### Matching a target minimum direct gap within crystals that contain gallium

Using PBEsol in SIESTA, I calculate the minimum direct gap of 12 crystals that contain gallium one at a time until one reaches 4.10 eV within 0.10 eV.

From earlier calculations I already have the formation energy for every candidate:

\begin{tabular}{lrr}
\hline
candidate & structure & formation energy (eV/atom) \\
\hline
ScAl2GaN4 & R3m & -1.39 \\
AlGaO3 & R-3 & -2.62 \\
Ga3As2P & I-4m2 & -0.34 \\
Ga2CdSiAs4 & I-42m & -0.21 \\
GaN & wurtzite & -0.75 \\
Cs2NaGaCl6 & P4/mmm & -1.75 \\
LiGaO2 & R-3m & -2.11 \\
AlGaInN3 & P3m1 & -0.77 \\
NaGaSe2 & I4/mcm & -0.88 \\
LiGaSnS4 & I-4 & -0.77 \\
GaIn2AsP2 & Imm2 & -0.25 \\
ScGaCu2O4 & Imm2 & -1.95 \\
\hline
\end{tabular}

The choice follows what earlier results show for crystals that contain gallium, namely that the minimum direct gap tends to fall as the formation energy rises.

I start with Cs2NaGaCl6, which gives 0.94 eV. That is too low, so I take a crystal with a lower formation energy next: AlGaO3, whose formation energy is -2.62 eV/atom. It gives 4.16 eV. That matches the target of 4.10 eV within the tolerance, and I stop after two runs.